Which of the crystals of space group P-6 that contain phosphorus has the wanted mean nearest-neighbour distance

Our search covers 15 crystals of space group P-6 that contain phosphorus. The target is a mean nearest-neighbour distance of 2.476 Å with a tolerance of 0.030 Å. Each step is one calculation with PBEsol in the unnamed plane-wave code. The mean atomic mass is already known for every candidate. It is listed below.

\begin{tabular}{lr}
\hline
candidate & mean atomic mass (u) \\
\hline
Ca3Au3Sb2P & 109.5 \\
Zr3Si3P8 & 43.3 \\
TaNbMoP3 & 77.1 \\
TaWMoP3 & 92.3 \\
Ca3Ag3Sb2P & 79.8 \\
Ca3Ag3Bi2P & 99.2 \\
TaVMoP3 & 70.1 \\
TaNbP2 & 84.0 \\
TaReMoP3 & 92.7 \\
Ge3Sn3P5N3 & 55.1 \\
Ba3Na3BiP2 & 83.5 \\
Ca3Ag3As2P & 69.4 \\
Ge3Sn3P7N & 57.5 \\
Hf3Sn3P5N3 & 77.7 \\
Ge3Sn3P2N6 & 51.4 \\
\hline
\end{tabular}

A trend from earlier results guides the choice. Among crystals of space group P-6 that contain phosphorus, those whose mean atomic mass is higher mostly have a mean nearest-neighbour distance that is larger.

First in line is TaVMoP3. The calculated mean nearest-neighbour distance is 2.415 Å. That is too low, so next we pick a crystal with a higher mean atomic mass: TaNbMoP3, at 77.1 u. It gives 2.480 Å. This is within the tolerance of the target, so this crystal is the one we were looking for.